### Pressure as a handle on the effective hole mass of KHf2BiO6 (Amm2)

The question here is which pressure brings the effective hole mass of KHf2BiO6 (Amm2) to 1.69 mₑ, with a tolerance of 0.01 mₑ. The runs were done with PBEsol in VASP. Runs are possible only at the following settings: 0, 5, 10 and 15 GPa.

Starting at 0 GPa, we get 1.73 mₑ. Starting from an extreme setting gave a value that is too high. That leaves settings on one side only, and the next run, with 10 GPa, gives 1.65 mₑ. A linear estimate from the last two runs puts the target near 5.0 GPa. We run at 5 GPa, the closest setting available, and get 1.69 mₑ. That is close enough to the target of 1.69 mₑ, and the search stops.

The following table gives each of these runs in turn, from first to last.

```
pressure (GPa)  hole mass (mₑ)
0                         1.73
10                        1.65
5                         1.69
```